## Screening of crystals that contain antimony for a given elastic constant C33

Among 11 crystals that contain antimony, we seek one with an elastic constant C33 of 75.4 GPa within 4.0 GPa. The calculations use CHGNet 0.3.0 as implemented in the chgnet package, one candidate at a time. The table gives the volume per atom of the candidates, taken from earlier calculations.

| candidate | volume per atom (Å³) |
|---|---|
| InAg2SbO5 (P4mm) | 15.06 |
| GaInSb2 (P3m1) | 33.16 |
| GaSb (R-3m) | 30.16 |
| BaCd2Sb2 (P-3m1) | 33.71 |
| InAlSb2 (P3m1) | 33.16 |
| FeSbO3 (R3c) | 12.90 |
| TaSbO5 (I4mm) | 18.96 |
| GaSb (wurtzite) | 29.82 |
| Hf2AgSbO6 (R3) | 15.24 |
| Na3Sb (P6_3/mmc) | 30.37 |
| Fe3SbO7 (R3m) | 13.39 |

Among crystals that contain antimony, those with a larger volume per atom mostly have a lower elastic constant C33, according to earlier results. The search uses this trend.

The search begins with Na3Sb. Its elastic constant C33 is 22.0 GPa. This falls short of the target. The next candidate has a smaller volume per atom. We choose Hf2AgSbO6, with 15.24 Å³, which yields 114.2 GPa. The value lies above the target, so we move to a larger volume per atom. GaSb (wurtzite) has 29.82 Å³ and gives 66.4 GPa. The value lies below the target, so we move to a smaller volume per atom. TaSbO5 has 18.96 Å³ and gives 111.4 GPa. A total of four runs did not yield the wanted crystal. The search rule, together with these results, points to a volume per atom between 18.96 Å³ and 29.82 Å³. None of the untried candidates has a volume per atom within these bounds. The result closest to the target was that of GaSb (wurtzite), at 66.4 GPa.